This page records a search for the biaxial strain in the (10-10) plane at which the mean nearest-neighbour distance of AlB4N5 (R3m) comes to 1.5586 Å, with a tolerance of 0.0020 Å. All runs use PBEsol in VASP. The set of possible runs is fixed: -2, -1, 0, +1 and +2 %.

We start at +2 %, which gives 1.5906 Å.

The current value is too high. It is known that stretching a crystal usually moves its atoms apart, so +1 % is the sensible next step. The run at +1 % gives 1.5798 Å.

On a straight line through the two most recent points, the target would be met at about -1.0 %. The closest available setting, -1 %, gives 1.5576 Å.

This meets the target of 1.5586 Å within the tolerance, so no further runs are needed.